The task is to find the strain along [100] under uniaxial stress at which AlGa3InN5 (Cm) has a density of 5.59 g/cm³, to within 0.01 g/cm³. I use PBE in VASP for the runs. Calculations can be run at 0, +1, +2 and +3 %, but not at values in between or beyond these.

Starting at 0 %, I get 5.69 g/cm³.

At this point the result was too high. It is known that stretching a crystal usually lowers its density, so the next run used +1 % and gave 5.66 g/cm³.

From the last two runs, a linear estimate gives roughly +3.3 %. I use +3 %, as close as the settings allow, and get 5.59 g/cm³.

The search is complete after three runs, as the result falls within the tolerance.